The aim is to identify, among 14 crystals of three elements, one with a refractive index of 1.819 (within 0.030), calculating candidates one after another with PBEsol in VASP.

The minimum direct gap of each candidate, known from earlier calculations, is listed in the following table.

| candidate | structure | minimum direct gap (eV) |
|---|---|---|
| SrCa3F8 | Pm-3m | 6.987 |
| ZrHfO4 | Pmmm | 3.599 |
| Ca6GeO8 | Fm-3m | 2.756 |
| ScTaO4 | Cmmm | 2.542 |
| K6SeS2 | I4/mmm | 2.252 |
| SrPbF4 | R-3m | 4.904 |
| Mg6ZnO7 | R-3m | 3.470 |
| K2BrCl | R-3m | 4.497 |
| CaHfN2 | P4/nmm | 1.673 |
| NaO3F | P2_13 | 2.726 |
| SiPb6O8 | F-43m | 2.312 |
| LiInO2 | P4_12_12 | 1.722 |
| Sr3PCl3 | Pm-3m | 1.466 |
| Na3AsS4 | P-43m | 2.769 |

Since, for crystals of three elements, a larger minimum direct gap has mostly been found together with a lower refractive index, this trend served as a guide for the choice.

First in line is K2BrCl, yielding 1.584. Below target. Next is Mg6ZnO7, chosen for its smaller minimum direct gap (3.470 eV), with the result 1.843. With 1.843, Mg6ZnO7 meets the target after two runs.